**Finding the biaxial strain in the (001) plane that sets the Fermi velocity of TiGa (P4/mmm)**

At which biaxial strain in the (001) plane does the Fermi velocity of TiGa (P4/mmm) reach 4.035 ×10⁵ m/s, within 0.010 ×10⁵ m/s? We answer this with PBEsol calculations in GPAW 26.7.0. We can only run the calculations at 0, +0.8, +1.6 and +2.4 %.

The first run, at 0 %, gives 4.236 ×10⁵ m/s. The first run used an end setting and gave a value that was too high. Only settings on one side remain. The next is +0.8 %, which gives 4.198 ×10⁵ m/s. The change was in the right direction but too small. A run further on, at +1.6 %, gives 4.120 ×10⁵ m/s. A straight line through the last two runs reaches the target near +2.47 %. The closest available setting is +2.4 %, which gives 4.028 ×10⁵ m/s. So +2.4 % is the answer, with 4.028 ×10⁵ m/s. That took four runs.

Below is the full list of runs, in the order they were made.

| strain (%) | mean Fermi velocity (×10⁵ m/s) |
|---|---|
| 0 | 4.236 |
| 0.8 | 4.198 |
| 1.6 | 4.120 |
| 2.4 | 4.028 |